Search for a given mean nearest-neighbour distance among crystals that contain chlorine

Among 11 crystals that contain chlorine, one with a mean nearest-neighbour distance of 2.2101 Å, within 0.0300 Å, was sought. Candidates were calculated one after another with PBE, using VASP 6.6.1. The following table gives the known mean atomic mass of each candidate.

| candidate | structure | mean atomic mass (u) |
|---|---|---|
| CsRbPtBr3Cl3 | R3m | 84.4 |
| Co2PCl | P-4m2 | 46.1 |
| CsSnPbCl5 | Fmmm | 79.5 |
| Cu2AgTeS3Cl | Cm | 61.8 |
| K2Ta2P3Cl3 | Amm2 | 63.9 |
| CsNaCl2 | Cmcm | 56.7 |
| Cs3BrCl2 | P-6m2 | 91.6 |
| Hg2AsCl | P3m1 | 127.9 |
| BiSbN2Cl2 | Cmmm | 71.6 |
| Rb2SnCl6 | Fm-3m | 55.8 |
| LiH2ClO | Cmcm | 12.1 |

In earlier results for crystals that contain chlorine, those with a higher mean atomic mass tended to have a larger mean nearest-neighbour distance. Candidates were chosen with this in mind. The calculation for CsSnPbCl5, the starting candidate, gave 2.8528 Å. To bring the value down, Co2PCl was calculated next, its mean atomic mass being 46.1 u and thus lower. The result was 2.2170 Å. The search ended here, since this was the crystal that had been sought.